### Which of the crystals that contain cadmium has the wanted formation energy

We search 15 crystals that contain cadmium for one with a formation energy of -1.8762 eV/atom, within 0.0500 eV/atom. Each candidate is calculated separately with r2SCAN in the unnamed plane-wave code. Here is the volume per atom of each candidate, taken from earlier calculations.

```
candidate,volume per atom (Å³)
Zn3CdSeS3 (Amm2),21.7
MgZnCdO3 (Cm),13.2
MgZnCd2O4 (Amm2),13.9
Mg3Zn2CdO6 (P31m),12.5
AlInCd2O5 (P6_3/mmc),13.1
Zn4Cd2Te2SeS3 (Cm),24.9
Zn2Cd2TeS3 (R3m),24.5
MgZnCd2O4 (P3m1),14.0
Cd5TeSe2S2 (I-4m2),28.6
CdSnSe2 (P4/mmm),25.0
Cd2BrCl3 (P-6m2),30.7
MgCd4Te4Se (R3m),33.6
CdPb4Te5 (I4/m),33.5
Al3GaCd4As4S4 (R3m),23.9
Cd6Te3SeS2 (P31m),30.7
```

Earlier results show a trend for crystals that contain cadmium. A larger volume per atom usually comes with a higher formation energy. We choose candidates with this in mind.

First candidate: Cd6Te3SeS2, with -0.6452 eV/atom.

Since the result is too high, the next candidate has a smaller volume per atom: MgZnCd2O4 (P3m1), at 14.0 Å³, giving -1.6674 eV/atom.

Above target. Mg3Zn2CdO6 has a smaller volume per atom, 12.5 Å³, and gives -2.1665 eV/atom.

A straight line through the last two results puts the target at a volume per atom of about 13.4 Å³. Of the remaining crystals, MgZnCdO3 comes nearest (13.2 Å³). It gives -1.8548 eV/atom.

The result meets the target of -1.8762 eV/atom, so this is our crystal.